## Searching crystals of space group P6_3mc for a target Debye temperature

Among 12 crystals of space group P6_3mc, the aim is to find a crystal with a Debye temperature of 160.29 K, within 9.00 K. The calculations use PBEsol in VASP and treat one candidate at a time.

The table below gives the known mean atomic mass of each candidate.

```
candidate  mean atomic mass (u)
CaAlBiO                   73.01
MgHgSe2                   95.71
Ga2InSb3                 103.26
HgZnTe2                  130.29
HfSiC2                    57.65
LiCdSb                    80.37
MgZnCdTe3                 97.48
LiRuN                     40.67
ZnSe                      72.18
HgCdTe2                  142.05
HgS                      116.33
MoSiC2                    37.01
```

Since earlier results for crystals of space group P6_3mc show that those with a higher mean atomic mass mostly have a lower Debye temperature, the mean atomic mass of each candidate offered a guide to where its Debye temperature would lie.

The first candidate is HfSiC2, and its Debye temperature comes out as 393.93 K.

With the value too high, a candidate with a higher mean atomic mass follows. HgS, whose mean atomic mass is 116.33 u, gives 164.47 K.

With this, the search has found the crystal it was looking for after two runs.